This search asks at which share of Hf replaced by Ti the density of Zr3Hf3N4 (Cm) reaches 7.53 g/cm³, within 0.20 g/cm³. PW91 calculations in SIESTA answer it. Runs exist only at the following settings: 0, 33.3, 66.7 and 100 %.

The first run, at 0 %, gives 9.99 g/cm³. A value that is too high at the outermost setting leaves only one direction open. The search therefore tries 33.3 % next and obtains 8.73 g/cm³. Drawing a straight line through the last two results, we expect the target at about 65 %. The run at 66.7 %, the nearest option, yields 7.40 g/cm³. That matches the target of 7.53 g/cm³ within the tolerance, and the search ends after three runs.